Dependence of the volume per atom of Cr2FeS4 (spinel) on pressure

Target: volume per atom of Cr2FeS4 (spinel) equal to 16.67 Å³ (tolerance 0.10 Å³). Varied: pressure. Method: PET-OMat-S, UPET 0.3.1. Runs exist for 0, 2.5, 5 and 10 GPa only. Other settings are not covered.

The search starts at 0 GPa, which gives 17.72 Å³. Value so far: too high. Physically, pressure lowers the volume per atom. The search therefore moves to 5 GPa, with the result 16.39 Å³. Since the target is bracketed by 0 GPa and 5 GPa, 2.5 GPa is tried next. It gives 17.04 Å³. The search ends without a match. The target 16.67 Å³ lies between the results for the adjacent settings 2.5 GPa and 5 GPa, and both are outside the tolerance. 5 GPa comes closest (16.39 Å³). A straight line between the two results gives about 3.9 GPa.

Table of runs, in the order performed:

| pressure (GPa) | volume per atom (Å³) |
|---|---|
| 0 | 17.72 |
| 5 | 16.39 |
| 2.5 | 17.04 |